Which of 8 crystals that contain silicon has a shear modulus of 8.96 GPa, within 2.00 GPa? The shear modulus was calculated for one candidate at a time with vdW-DF-C09 in SIESTA 5.4.2. For each candidate, the mean nearest-neighbour distance has already been calculated. These values are collected below.

| candidate | structure | mean nearest-neighbour distance (Å) |
|---|---|---|
| Fe3Si | Cu3Au type | 2.50 |
| CdMoSiO6 | P312 | 1.87 |
| Cd2Si | antifluorite | 2.77 |
| Li2SiTe3 | Imm2 | 2.59 |
| SiO2 | I4_1/amd | 1.78 |
| CaSiF6 | Fm-3m | 1.78 |
| HfPtSi | half-Heusler | 2.62 |
| NaSr2SiI | P4mm | 2.99 |

For crystals that contain silicon, earlier results indicate that the shear modulus is mostly lower where the mean nearest-neighbour distance is larger. The choice of candidates follows this tendency.

The value obtained for HfPtSi, the starting candidate, is 71.36 GPa.

To lower the result, a candidate with a larger mean nearest-neighbour distance is needed. NaSr2SiI, at 2.99 Å, gives 7.93 GPa.

This is the crystal that was looked for, and the search concludes after two runs.